### Density of states near the Fermi level across crystals that contain iridium: locating a target value

To find a crystal with a density of states near the Fermi level of 0.55 states/eV per atom within 0.03 states/eV per atom among 11 crystals that contain iridium, candidates are calculated one after another with r2SCAN in VASP 6.6.1. Geometries come from a separate, earlier relaxation with PBEsol.

The table gives the known mean atomic mass of every candidate.

```
candidate	mean atomic mass (u)
IrSn2 (fluorite)	143.21
LaIrP (I4_1md)	120.70
NbIr (P4/mmm)	142.56
CoPtIr2Si4 (Pm)	93.85
Al5Ag2IrRu (Pmm2)	71.55
TiIrSi2 (P2_1/m)	74.06
NiCuIrRu (F-43m)	103.88
Al3Ir (Cu3Au type)	68.29
CuIr2 (I4/mcm)	149.33
Ni3IrSi3Ge (Pm)	65.65
NiIrSi4 (R-3m)	60.54
```

Earlier results for crystals that contain iridium show that those with a higher mean atomic mass mostly have a higher density of states near the Fermi level, and this guides the choice of candidates.

1. First, CoPtIr2Si4 is calculated, giving a density of states near the Fermi level of 0.24 states/eV per atom.
2. This is too low, so a crystal with a higher mean atomic mass is next: LaIrP, with 120.70 u. It gives 0.55 states/eV per atom.

This is the crystal sought, and the search ends.